# Tuning the band gap of Zn6Al3GaO12 (Cm) by adjusting the biaxial strain in the (001) plane

Our target is a band gap of 3.064 eV for Zn6Al3GaO12 (Cm), within 0.008 eV, and the setting to vary is the biaxial strain in the (001) plane. Each run is an mBJ calculation in VASP. The structures used here come from an earlier relaxation with r2SCAN, a different method from the one used for the values. Any answer has to come from a short list, since runs are available at -1, 0, +1 and +2 % and nowhere in between.

The first run, at 0 %, gives 3.146 eV. The result lies above the target. To learn which way to move, we need a second point, so the next run is at +1 %. It comes out at 3.069 eV. That lies within the tolerance, and no further runs are needed.